# Finding the right strain along [001] under uniaxial stress for a chosen maximum zone-centre phonon frequency without LO shift in Al2NiRu (P4/mmm)

We want the strain along [001] under uniaxial stress at which Al2NiRu (P4/mmm) has a maximum zone-centre phonon frequency without LO shift of 379 cm⁻¹, to within 2 cm⁻¹, and we find it with PBE calculations in VASP 6.6.1. Only -0.8, 0, +0.8 and +1.6 % are available as settings for the runs.

The search opens at 0 %, with a result of 373 cm⁻¹. It is too low so far, but one run alone cannot tell us which way to move. A second run at +0.8 % gives 365 cm⁻¹.

A linear estimate from the last two runs points to about −0.60 %. The nearest setting we can use is −0.8 %, and it gives 383 cm⁻¹. No setting hits the target. The target of 379 cm⁻¹ lies between the results for −0.8 % and 0 %, two neighbouring settings, yet neither comes within the tolerance. The closest is −0.8 %, at 383 cm⁻¹. A straight line between the two results would reach the target at about −0.48 %.